Task: set the biaxial strain in the (0001) plane so that the volume per atom of ReMo3SeS7 (P3m1) is 17.037 Å³, within 0.050 Å³. Method: PBE+D3(BJ). Program: GPAW 26.7.0. Runs are possible only at -2, -1, 0, +1 and +2 %.

The first run, at 0 %, gives 17.448 Å³.
The value is too high. We know that stretching a crystal usually gives it more volume. So we move to -1 %. The result is 17.185 Å³.
A linear estimate from the last two runs gives about -1.6 %. The run is made at -2 %, the nearest setting. Result: 16.939 Å³.
The target 17.037 Å³ falls between two neighbouring settings, -2 % and -1 %. Neither result is within the tolerance. The search stops here. The nearest result comes from -2 % and is 16.939 Å³. Interpolating linearly, the target would be reached at about -1.6 %.